I want to know at which biaxial strain in the (0001) plane the strain normal to the plane of GaAlP2 (P3m1) comes to -0.831 %, within 0.090 %. To find out, I run PBEsol calculations in Quantum ESPRESSO. For this question, I am limited to -2, -1, +1 and +2 %.

I begin at -1 %, which gives 0.464 %. My result is too high at this point. Since a crystal that is stretched in a plane usually gets thinner across it, the next setting should be +2 %. It gives -0.868 %. That meets the tolerance, and the search is complete.